### Determination of the strain along [110] under uniaxial stress that yields a prescribed minimum direct gap in Zr3SiO8 (P-43m)

For Zr3SiO8 (P-43m), the strain along [110] under uniaxial stress giving a minimum direct gap of 4.232 eV within 0.010 eV is searched for, using r2SCAN as implemented in VASP 6.6.1. The settings considered here are restricted to 0, +1.2, +2.4 and +3.6 %.

Starting at 0 %, the calculation gives 4.426 eV. The first calculation used the setting at one end of the range and gave a value above the target. The search was accordingly restricted to the remaining side, where +2.4 % yielded 4.228 eV. The result is therefore sufficiently close to the target of 4.232 eV, and no further runs were needed. An exact value of 4.232 eV would correspond, by interpolation between the runs, to roughly +2.35 %.